Find the pressure for which the lattice parameter c of LuAuSn (P6_3mc) is 7.12 Å, to within 0.02 Å. The lattice parameter c comes from MACE-MPA-0 calculations in MACE. The available settings are 0, 1.5, 3, 4.5 and 6 GPa. There are no runs at any other setting.

Starting point: 0 GPa, which gives 7.44 Å. We know that pressure usually shortens the lattice parameters. With the current value too high, that points to 3 GPa, and the run there gives 7.28 Å.

A linear estimate from the last two runs gives about 6.0 GPa. The closest available setting is 6 GPa, and it gives 7.11 Å. Inside the tolerance. The search finishes after three runs.

Here are all the runs from above, in the order they were done.

```
pressure (GPa)  c (Å)
0                7.44
3                7.28
6                7.11
```